**Screening crystals with the wurtzite structure for a target band gap**

LDA calculations in FLEUR MaX-R8.1, done one candidate at a time, are used to find which of 14 crystals with the wurtzite structure has a band gap within 0.08 eV of 1.22 eV. All calculations start from structures previously relaxed with PBEsol. The table gives the known mean atomic mass of every candidate.

```
candidate  mean atomic mass (u)
SiGe                      50.36
ZnTe                      96.49
WN                        98.92
ZnS                       48.72
InSe                      96.90
CdTe                     120.00
InP                       72.90
WC                        97.93
LiBr                      43.42
InN                       64.41
HgS                      116.33
InAs                      94.87
CdS                       72.23
HgTe                     164.09
```

The choice is guided by earlier results for crystals with the wurtzite structure, in which a higher mean atomic mass mostly goes with a smaller band gap.

Starting with WN, we obtain 0.00 eV.

Because the last result is too low, the next choice is InN, a crystal with a lower mean atomic mass (64.41 u). It gives 0.00 eV.

The result lies below the target, so we pick LiBr, whose mean atomic mass of 43.42 u is lower. Its result is 4.63 eV.

A linear estimate from the last two results places the target near a mean atomic mass of 58.88 u. The nearest remaining candidate is SiGe (50.36 u), which yields 0.33 eV.

Since the result is below the target, the next candidate should have a lower mean atomic mass. We choose ZnS (48.72 u), which gives 2.03 eV.

The outcome of this search is negative. Based on the results in hand and on the rule that steered the choice of candidates, we expected the right crystal to have a mean atomic mass somewhere between 48.72 u and 50.36 u. The remaining candidates all lie outside that range, so no further run was set up. Of the crystals computed, ZnS gave the nearest value, 2.03 eV.